Question: which pressure brings the band gap of CaInH2N (P-6m2) to 0.412 eV, within 0.003 eV? We use vdW-DF-cx calculations in SIESTA 5.4.2 to find out. Only the settings 0, 1, 2 and 3 GPa can be used for the runs.

The first run is at 0 GPa. It gives 0.501 eV.

The first run used the setting at one end of the range, and its value is too high. Only settings on one side are left. The next run uses 2 GPa. It gives 0.423 eV.

We keep going in the same direction. At 3 GPa we get 0.406 eV.

The closest result is 0.406 eV, from 3 GPa. It is still outside the tolerance. The target 0.412 eV lies between the results for the neighbours 2 GPa and 3 GPa. A straight line between these results crosses the target at about 2.6 GPa.